The following question is considered: which of 8 crystals that contain selenium has an effective electron mass of 0.40 mₑ, within 0.03 mₑ? The effective electron mass is obtained with PBE+D4 in VASP, one candidate after another. The table below lists the band gap of the candidates, as obtained in earlier calculations.

| candidate | structure | band gap (eV) |
|---|---|---|
| Ba4TeSe3 | Pm-3m | 1.8 |
| GaInSe3 | R3m | 0.3 |
| HgSe | P3_221 | 0.6 |
| Ga3InTe2Se2 | P3m1 | 0.3 |
| Hg3SeS2 | C2 | 0.9 |
| Na6Se2ClO8F | Fm-3m | 3.8 |
| Ga3InSe4 | P3m1 | 0.6 |
| Ga3InSe2S2 | P3m1 | 0.9 |

For crystals that contain selenium, a larger band gap has mostly been found to go with a larger effective electron mass in earlier results, and the choice of the next candidate is guided accordingly.

The first candidate is Ga3InSe2S2, for which an effective electron mass of 0.13 mₑ is obtained. Since the value falls short of the target, a candidate with a larger band gap is chosen, namely Ba4TeSe3 (1.8 eV). The calculation yields 0.40 mₑ. This crystal meets the target of 0.40 mₑ within the tolerance and is thus the one that was sought. The search required two runs.